## Finding the strain along [110] under uniaxial stress that gives ZrTiPb2O6 (P4mm) a target volume per atom

We determine the strain along [110] under uniaxial stress at which the volume per atom of ZrTiPb2O6 (P4mm) reaches 14.266 Å³ within 0.020 Å³, using PBE calculations in VASP. Runs are available at -3, -2, -1 and 0 % and at no intermediate values.

Starting from -1 %, the result is 14.396 Å³.

Above target after one run, the search continues at -3 %, with a result of 14.632 Å³.

Linear estimation from the last two points suggests about +0.1 %, so 0 % is run next, yielding 14.271 Å³.

The result agrees with the target of 14.266 Å³ within the tolerance, and the search is complete.